The target is a change in volume per atom of 1.0 %, within 0.2 %. The candidates are 15 point defects in crystals that contain gallium. Each run uses LDA in GPAW on one candidate.

The following table gives the distance to the site's neighbours of each candidate. The values come from earlier calculations.

| candidate | crystal structure | defect | mean distance to neighbours (Å) |
|---|---|---|---|
| Ga5SbAs4 | R3m | Ge-doped, cell of 30 atoms | 2.409 |
| GaAs | Pa-3 | Sn-doped, cell of 32 atoms | 2.591 |
| GaAlP2 | Cm | 25% Zn | 2.316 |
| AlGaIn2As4 | Pmm2 | Sn-doped, cell of 32 atoms | 2.649 |
| GaInAs2 | R3m | 25% Sn, +0.8% biaxial strain in the (0001) plane | 2.649 |
| GaMo2C | P6_3/mmc | 25% B, −0.75% biaxial strain in the (0001) plane | 2.126 |
| YTi2Ga4 | I4/mmm | Al-doped, cell of 28 atoms | 2.748 |
| Al4GaP5 | I-4 | Se-doped, cell of 30 atoms | 2.498 |
| Y2Ga8Co | P4/mmm | 12.5% In | 2.981 |
| GaAlAs2 | Cm | 25% Si | 2.405 |
| Al3GaP4 | Cc | 12.5% C | 2.002 |
| AgGaS2 | I-42d | Na-doped, cell of 32 atoms | 2.572 |
| GaInBi2 | P-4m2 | 25% Sn | 3.261 |
| GaIn3P4 | P-43m | 25% Te | 2.819 |
| AlGa3As2P2 | Pm | 16.7% Si, +1.6% biaxial strain in the (001) plane | 2.335 |

The choice of candidates is guided by earlier results. For point defects in crystals that contain gallium, those with a larger distance to the site's neighbours mostly have a larger change in volume per atom.

A first calculation for Ge-doped Ga5SbAs4 yields a change in volume per atom of -0.5 %. The target is higher than this. A larger distance to the site's neighbours is needed. Na-doped AgGaS2, with 2.572 Å, yields 1.0 %. The target of 1.0 % is reached within the tolerance. This crystal is the answer, found after two runs.